# Candidates among crystals of space group Cm for a required Young's modulus

A Young's modulus of 168 GPa, to within 4 GPa, is sought among 11 crystals of space group Cm. One candidate at a time is calculated with MACE-MPA-0 in MACE. Earlier calculations have given the volume per atom for every candidate. These values are collected below.

```
candidate    volume per atom (Å³)
Zr5Se3S                     21.95
TiSiN2O                     13.20
Ge3TeSeS                    25.14
Cs4Si2As3P                  34.99
Si3Ge6Sn                    23.35
GaIn4Sb2As3                 30.99
Cu2HgSnSeS3                 22.82
Si4GeSn                     24.74
Si11Ge3C2                   18.03
Al5InAs5P                   23.74
YAlGaN3                     13.03
```

The choice is guided by earlier results for crystals of space group Cm, in which the Young's modulus is mostly lower where the volume per atom is larger.

The first crystal calculated is Si11Ge3C2, with a Young's modulus of 99 GPa.

The value falls short of the target. Next, YAlGaN3 is chosen for its smaller volume per atom (13.03 Å³), and 170 GPa is obtained.

This is the crystal that was sought, and the search ends after two runs.